# Biaxial strain in the (0001) plane as a control on the density of ZrMoN2 (P-6m2)

Using PET-MAD-S 1.6 in UPET, we look for the biaxial strain in the (0001) plane that brings the density of ZrMoN2 (P-6m2) to 7.84 g/cm³, allowing a tolerance of 0.02 g/cm³. Calculations are available only at the following settings: -1.5, -0.75, 0, +0.75 and +1.5 %.

At 0 %, the initial run returns 8.04 g/cm³. The current value is too high, and the physics offers a clear guide here: stretching a crystal usually lowers its density. Following this, the search turns to +0.75 %, where the value is 7.94 g/cm³.

A linear estimate from the last two results places the target near +1.50 %. We therefore run at +1.5 %, the closest available setting, and obtain 7.85 g/cm³. The value falls within the tolerance, and the search stops here, having used three runs.